At what pressure does Ag3Sb (Cu3Au type) arrive at a volume per atom of 17.747 Å³, give or take 0.100 Å³? The search below answers this with PBEsol calculations in Quantum ESPRESSO. Runs are available at 0, 5, 10, 15 and 20 GPa and at no other settings.

Starting at 0 GPa, the calculation returns 18.581 Å³. So far the result is too high. Physics offers a guide here: pressure lowers the volume per atom. Following that hint, the next run uses 10 GPa and yields 17.161 Å³. A linear estimate from the last two runs points to roughly 5.9 GPa, so the next run uses the nearest available setting, 5 GPa, and yields 17.785 Å³. The result sits close enough to the target to count as a hit, and the search finishes after three runs.